Among 8 films with (101) faces, one with a surface energy of 0.816 J/m² is sought, within 0.040 J/m². The surface energy comes from SevenNet-0+D3(BJ) runs in SevenNet 0.13.0, one candidate after the other. Below is the mean nearest-neighbour distance for each candidate, as found in earlier calculations.

```
candidate     crystal structure    film  mean nearest-neighbour distance (Å)
SnO2(101)                rutile  10.7 Å                                2.047
MgZnO2(101)            I4_1/amd   7.7 Å                                2.038
ZrO2(101)              P4_2/nmc  14.7 Å                                2.095
Ca4SiGe(101)             P4/mmm   8.2 Å                                3.047
BeO(101)               P4_2/mnm  11.6 Å                                1.574
TiO2(101)              P4_2/mnm   9.9 Å                                1.849
Bi2SeO2(101)             I4/mmm  11.2 Å                                2.390
Li4WO4(101)                I4/m   5.8 Å                                1.895
```

Among films with (101) faces, a larger mean nearest-neighbour distance has mostly gone with a lower surface energy in earlier results. The choice follows this trend.

The first candidate is MgZnO2(101), with a surface energy of 1.647 J/m². Above the target. Ca4SiGe(101) has a larger mean nearest-neighbour distance, 3.047 Å, and gives 0.589 J/m². Since the value is too low, Bi2SeO2(101) is tried next for its smaller mean nearest-neighbour distance of 2.390 Å. It gives 0.710 J/m². That is too low, so the next candidate has a smaller mean nearest-neighbour distance: ZrO2(101), at 2.095 Å. It gives 1.295 J/m². After four runs, no match has been found. The results and the guiding rule place the mean nearest-neighbour distance of the wanted crystal between 2.095 Å and 2.390 Å, but no untried candidate lies in that interval. The nearest value came from Bi2SeO2(101): 0.710 J/m².